For TaSbCl8 (Cmmm), we seek the pressure that brings the volume per atom to 26.25 Å³, allowing a deviation of 0.10 Å³. The values come from VASP 6.6.1 calculations with PBE+D3(BJ). Calculations are available at 0, 0.5, 1, 1.5 and 2 GPa and at no other settings.

The search opens with a run at 0 GPa, which gives 27.09 Å³. The value so far is too high. Since pressure lowers the volume per atom, the next setting is 0.5 GPa, which gives 26.24 Å³.

Here the result agrees with the target of 26.25 Å³ to within the tolerance, and the search closes after two runs. If the runs are interpolated, the setting for exactly 26.25 Å³ comes out at about 0.494 GPa.